# Finding the biaxial strain in the (001) plane that gives ThSn3 (Cu3Au type) the wanted density

At what biaxial strain in the (001) plane does ThSn3 (Cu3Au type) reach a density of 9.32 g/cm³, within 0.01 g/cm³? To find out, I run calculations with rSCAN in VASP 6.6.1. The calculations can be set up at -3, -2, -1 and 0 %, and at no other settings.

The first run, at 0 %, gives 9.16 g/cm³. So far the result is too low. It is known that stretching a crystal usually lowers its density. That points to -2 % as the next setting, and it gives 9.24 g/cm³. The direction was right, the step too short. At -3 % the value is 9.32 g/cm³. This meets the target of 9.32 g/cm³ within the tolerance, which ends the search.